## The minimum direct gap of Al2O3 (R3m) as a function of biaxial strain in the (0001) plane

At which biaxial strain in the (0001) plane does the minimum direct gap of Al2O3 (R3m) reach 4.0 eV, within 0.1 eV? I answer this question with calculations using PBE in VASP. The available data are limited to the settings -3, -2, -1 and 0 %.

I started the search at −3 %, where the value comes out as 4.6 eV. I began at one end of the range of settings, and the result there was too high. All remaining candidates lie on the opposite side, so the second run uses −1 %. It gives 4.2 eV.

A linear estimate from the last two results places the target near 0.0 %. I therefore ran at 0 %, the closest setting available, which gives 4.0 eV. This meets the target of 4.0 eV within the tolerance, which concludes the search.